Which pressure gives SiO2 (P3_221) a c-axis lattice thermal conductivity at 300 K of 23.6 W/(m K), within 0.8 W/(m K)? Runs with r2SCAN in the unnamed plane-wave code are used to find it. Runs are available only at 0, 4, 8 and 12 GPa.

Starting at 4 GPa, the calculation gives 19.0 W/(m K). This lies below the target. A single run cannot show the trend, so the next run is at 12 GPa. The result is 27.0 W/(m K). A straight line through the last two results meets the target near 8.6 GPa. The run at 8 GPa gives 24.1 W/(m K). This value lies close enough to the target of 23.6 W/(m K). The search is complete.